The goal is to find, among 14 crystals that contain silicon, one with a band gap of 8.248 eV to within 0.300 eV. We compute the band gap candidate by candidate, using G0W0@LDA in ABINIT 10.8.3. These calculations start from structures relaxed earlier with another method, namely PBEsol. The table gives the mean atomic mass for all the candidates, known beforehand.

| candidate | structure | mean atomic mass (u) |
|---|---|---|
| SiSn | zinc blende | 73.40 |
| ZrSiO4 | Cmmm | 30.55 |
| SiO2 | P4_2/mnm | 20.03 |
| SiGe | zinc blende | 50.36 |
| TiSiO4 | I-4 | 23.32 |
| Si2PbC3 | P3m1 | 49.90 |
| ZnSiN2 | P3m1 | 30.37 |
| ZrSiO4 | F-43m | 30.55 |
| TiSiO4 | Cmmm | 23.32 |
| SiC | wurtzite | 20.05 |
| TiSiO4 | F-43m | 23.32 |
| BaGaSiH | P3m1 | 59.04 |
| SrGaSiH | P3m1 | 46.61 |
| CaGaSiH | P3m1 | 34.72 |

Here is what guides the choice: among crystals that contain silicon, a higher mean atomic mass mostly goes with a smaller band gap, going by earlier results.

Our first calculation is for CaGaSiH, which comes to 0.675 eV. The result lies below the target. The next candidate therefore has a lower mean atomic mass, namely SiO2 at 20.03 u, and gives 8.039 eV. Here we have it: this crystal is the one we wanted.